Mean nearest-neighbour distance of ZnPbSe2 (R3m) as a function of pressure, and where it meets the target

We want to know at which pressure the mean nearest-neighbour distance of ZnPbSe2 (R3m) comes to 2.543 Å, give or take 0.005 Å. The calculations were done with PET-MAD-S 1.6 in UPET 0.3.1. I should say that runs are possible at 0, 1.5, 3 and 4.5 GPa and at nothing in between.

At 0 GPa, the first calculation gave 2.585 Å. Up to now the value is too high. It is known that pressure usually brings the atoms closer together. Following that, the search moves on to 3 GPa, where the result is 2.532 Å. The target is between what 0 GPa and 3 GPa gave, so I chose 1.5 GPa in between. That gave 2.557 Å. 1.5 GPa and 3 GPa are neighbouring settings, and the target of 2.543 Å lies between their results, but neither comes within the tolerance. The closer of the two is 3 GPa, at 2.532 Å. A straight line between the two results would reach 2.543 Å at about 2.3 GPa.